Using optB88-vdW in VASP 6.6.1, we calculate the minimum direct gap of 13 crystals that contain silicon in sequence until one reaches 5.9 eV within 0.2 eV. The structures used here were obtained from an earlier relaxation with PBEsol. The table lists each candidate with its known mean atomic mass.

```
candidate        mean atomic mass (u)
Si2GeO6 (C222)                  24.98
In2SiGeO7 (Cm)                  40.21
Si3GeO8 (Immm)                  23.74
SiGe5N8 (I-4)                   35.95
SiGe5 (P3m1)                    65.21
Si2GeC (I-42d)                  35.20
Si2Ge3Sn (C222)                 65.46
Ga2SiGeO7 (Cm)                  32.01
Hf3SiO8 (C2/m)                  57.63
Cu4SiCS6 (C2)                   40.55
TiSiC2 (R3m)                    24.99
SiO2 (C2/c)                     20.03
SiGeO4 (Pmn2_1)                 27.45
```

Among crystals that contain silicon, previous calculations indicate that those with a higher mean atomic mass tend to have a smaller minimum direct gap. The search uses this trend. First, Si2GeC is calculated, yielding 0.6 eV. This is too low, so a crystal with a lower mean atomic mass follows: SiO2, with 20.03 u. It gives 5.9 eV. After two runs, this crystal is identified as the one sought.